## Bulk modulus of InAs (zinc blende) as a function of share of As replaced by P

This section describes a search for the share of As replaced by P that brings the bulk modulus of InAs (zinc blende) to 48.4 GPa, within a tolerance of 0.6 GPa. All runs used PBE in VASP. Runs could be performed only at 0, 25, 50, 75 and 100 %.

The search begins at 50 %, with a result of 53.7 GPa. The value is above the target. Since one run alone cannot tell us which way to go, we tried 100 % next and obtained 59.7 GPa. A straight line through the last two runs reaches the target at about 6 %. The nearest available setting is 0 %, which gives 48.6 GPa. This value is close enough to the target of 48.4 GPa, and no further runs are needed.